**The share of Sb replaced by As that gives Mg3Sb2 (P-3m1) a chosen lattice parameter b**

The task is to find a share of Sb replaced by As for Mg3Sb2 (P-3m1). At that share of Sb replaced by As, the lattice parameter b should be 4.268 Å, within 0.004 Å. Calculations with r2SCAN in VASP answer this. The settings at which a calculation may be performed are restricted to 0, 25, 50, 75 and 100 %.

The search begins at 100 %. There the value is 4.259 Å.

The first run used a setting at one end of the range. Its result was too low. Only settings on one side remain. The next run uses 75 %. It gives 4.278 Å.

No setting meets the target of 4.268 Å. The target lies between the results for 75 % and 100 %. These two settings are neighbours. Neither result is within the tolerance. The closest is 100 %, at 4.259 Å. A straight line between the two results reaches 4.268 Å at about 88 %.